**Searching over the biaxial strain in the (0001) plane for a wanted minimum direct gap in TiSi2C3 (P3m1)**

The question is at what biaxial strain in the (0001) plane the minimum direct gap of TiSi2C3 (P3m1) equals 2.58 eV, give or take 0.01 eV. Each run is a PBE0 calculation in VASP. The crystal structures were relaxed beforehand with PBEsol. Calculations can be done at -4.5, -3, -1.5 and 0 % and at no other setting.

We start at 0 % and get 2.77 eV. We started at the end of the range, and the result came out too high. That leaves settings on one side only. Next is -3 %, which gives 2.58 eV. Good enough. The search is finished.